Task: find the pressure at which the mean nearest-neighbour distance of Zr4As4C (I4/mmm) reaches 2.5016 Å, within 0.0030 Å. Calculations with PBEsol in GPAW answer this. The answer must come from runs at 0, 1.5, 3 and 6 GPa, since these are the only settings that can be computed.

The search begins at 1.5 GPa, with a result of 2.4866 Å. The value is too low. Since pressure usually brings the atoms closer together, the next run uses 0 GPa, which gives 2.5014 Å. The result lies within the tolerance, and no further runs are needed.